## Which of the crystals of space group P-3m1 has the wanted volume per atom?

Using r2SCAN+D3(BJ) in the unnamed code, we calculate the volume per atom of 11 crystals of space group P-3m1 one at a time until one comes to 24.37 Å³, within 0.70 Å³. The table below lists the known mean atomic mass of each candidate.

| candidate | mean atomic mass (u) |
|---|---|
| HfSnS4 | 70.91 |
| Pt3SnS8 | 80.04 |
| TaNb3S8 | 59.68 |
| PtTeS | 118.25 |
| NbTeSe | 99.83 |
| W2Te3Se | 138.24 |
| Bi2Se | 165.64 |
| MgAl2H8 | 7.85 |
| LaLuAl2O6 | 46.38 |
| Hf3CN2 | 95.92 |
| Zr2Te3Se | 107.37 |

Previous results for crystals of space group P-3m1 point to a simple trend, in which those with a higher mean atomic mass mostly also have a larger volume per atom. The choice of candidates follows this trend.

Starting with LaLuAl2O6, we get 12.27 Å³. The result is below the target, so we pick a crystal with a higher mean atomic mass. PtTeS, at 118.25 u, gives 20.84 Å³. A linear estimate from the last two results places the target near a mean atomic mass of 147.85 u. The closest remaining candidate is W2Te3Se, at 138.24 u, which gives 24.16 Å³. This is the crystal we were looking for, and the search ends here.